# Finding a crystal with a given electron affinity among films that contain selenium

Here is the question. Which of these 10 films that contain selenium has an electron affinity of 4.266 eV, within 0.030 eV? We calculate the electron affinity one candidate at a time, with PBE in the unnamed code. We start from what earlier calculations give us. That is the band gap of every candidate, listed below.

```
candidate,crystal structure,film,band gap (eV)
Cd5SeS4(11-20),R3m,6.3 Å,1.68
Pt3Te4Se2(010),Cm,4.0 Å,0.77
MgHgTeSe(11-20),R3m,11.2 Å,1.12
Sn2SeS(11-20),R-3m,8.4 Å,0.95
CdHgSeS(11-20),P3m1,6.5 Å,1.45
Cd5Se2S3(010),Cm,6.4 Å,1.63
CdHg4TeSe4(010),Imm2,4.5 Å,1.02
Rb2Se(110),antifluorite,11.5 Å,1.54
Zn6Cd2SeS7(11-20),–,"8 Å, Se at the surface",2.23
InCuSe2(110),I-42d,6.2 Å,0.81
```

Among films that contain selenium, earlier results link the two properties. A larger band gap mostly comes with a smaller electron affinity. That guides the next choice.

Take Rb2Se(110) first. It gives 1.799 eV. The value is below the target. Next comes a crystal with a smaller band gap: Pt3Te4Se2(010), at 0.77 eV. Its result is 4.281 eV. This meets 4.266 eV within the tolerance. So the search has found its crystal.